Tuning the band gap of NaLaZr2O6 (P4/mmm) through the pressure

To find the pressure at which NaLaZr2O6 (P4/mmm) attains a band gap of 3.76 eV, within 0.01 eV, we performed a series of r2SCAN calculations with VASP 6.6.1. The crystal structures used in these calculations had been relaxed beforehand with PBE. Since runs are possible only at 0, 2, 4 and 6 GPa, the answer is restricted to these values.

We began at 0 GPa, where the calculation yields 3.67 eV.

With the first run at the edge of the range giving too low a value, the search could continue in one direction only, and the run at 4 GPa then gave 3.73 eV.

Drawing a straight line through the last two points suggests that the target is reached at roughly 6.0 GPa. At the nearest available setting, 6 GPa, the calculation yields 3.76 eV.

This is close enough to the target of 3.76 eV to fall within the tolerance, which ended the search.